To find which of 11 films that contain molybdenum reaches an ionisation energy of 5.266 eV within 0.080 eV, we ran r2SCAN calculations in the unnamed plane-wave code, one candidate at a time. From earlier calculations we had the following values of band gap for the candidates.

| candidate | crystal structure | film | band gap (eV) |
|---|---|---|---|
| In2MoO6(001) | P4_2/mnm | 4.8 Å | 1.5 |
| ZnMoO4(110) | P2/c | 7.2 Å | 2.8 |
| MoO2(311) | fluorite | 8.9 Å | 0.8 |
| WMoSi2C4(11-20) | P3m1 | 7.7 Å | 0.2 |
| NiMoO4(110) | Cmcm | 9.4 Å | 1.1 |
| CaMoO4(101) | I4_1/a | 9.5 Å | 4.1 |
| InMo3Te3(0001) | P6_3/m | 9.2 Å | 0.2 |
| MoBiF6(10-10) | R-3 | 4.9 Å | 2.0 |
| Ba3MoO6(010) | C2/m | 6.0 Å | 2.9 |
| MgMoN2(11-20) | P6_3/mmc | 7.2 Å | 0.2 |
| ZnMoN2(11-20) | P6_3/mmc | 4.3 Å | 0.3 |

Among films that contain molybdenum, a larger band gap had mostly gone with a higher ionisation energy in earlier results, and we chose candidates accordingly.

First calculated was MoO2(311), with an ionisation energy of 4.889 eV. This was too low, so a crystal with a larger band gap came next: In2MoO6(001), whose band gap is 1.5 eV. It gave 5.357 eV. Joining the last two results by a straight line gave a band gap of about 1.4 eV. We took NiMoO4(110), the nearest remaining candidate at 1.1 eV, and got 5.282 eV. It was within the tolerance, so this crystal was the one sought and the search stopped.